## Finding the biaxial strain in the (001) plane at which AlH3O3 (P2_12_12_1) reaches a target volume per atom

The question is at which biaxial strain in the (001) plane the volume per atom of AlH3O3 (P2_12_12_1) reaches 7.195 Å³, within 0.020 Å³. This can be answered with calculations using MACE-MPA-0 in MACE 0.3.16. Of all the settings one might want, only -2, -1, 0, +1 and +2 % can actually be computed.

At 0 % the result is 6.944 Å³. The value so far is too low. Since stretching a crystal usually gives it more volume, the next setting to try is +1 %, which gives 7.067 Å³.

A straight line through the last two runs reaches the target at about +2.0 %. The nearest available setting is +2 %, which gives 7.191 Å³. That is within tolerance of the target, so the search stops here.

Below is a summary of the runs discussed so far, listed in the order they were done.

| strain (%) | volume per atom (Å³) |
|---|---|
| 0 | 6.944 |
| 1 | 7.067 |
| 2 | 7.191 |